Among 9 films that contain indium, we seek one whose ionisation energy equals 5.21 eV within 0.06 eV. The ionisation energy is computed with PBEsol+D3(BJ) in SIESTA 5.4.2, for a single candidate per run. The crystal structures had been relaxed with PBE before these calculations. The table below lists the band gap of each candidate, known from earlier calculations.

```
candidate,crystal structure,film,band gap (eV)
AlInHgO4(11-20),R3m,8.4 Å,1.06
GaInO3(100),C2/m,19.4 Å,1.39
GaIn2SbAs2(010),Imm2,6.5 Å,0.32
AlInAs2(11-20),R3m,4.2 Å,1.80
AlInCdO4(11-20),R3m,8.4 Å,1.06
In5As2P3(11-20),R3m,8.6 Å,1.14
GaInAsP(11-20),R3m,10.4 Å,0.99
In2SeS2(100),C2,4.9 Å,0.73
InSb(10-10),wurtzite,8.1 Å,0.77
```

The choice is guided by earlier results for films that contain indium. In those, crystals with a larger band gap mostly show a higher ionisation energy. The first calculation, for GaInO3(100), gives 6.62 eV. Since we are above the target, we move to a smaller band gap. GaIn2SbAs2(010), at 0.32 eV, gives 4.49 eV. A straight line through the last two results puts the target at a band gap of about 0.68 eV. Of the remaining candidates, In2SeS2(100) (0.73 eV) comes nearest. It gives 6.02 eV. The search ran for three runs and did not find the wanted crystal. Both the rule that steered it and the results so far call for a band gap between 0.32 eV and 0.73 eV. The list of untried candidates contains no crystal with a band gap in that range. The closest result was that of GaIn2SbAs2(010), 4.49 eV.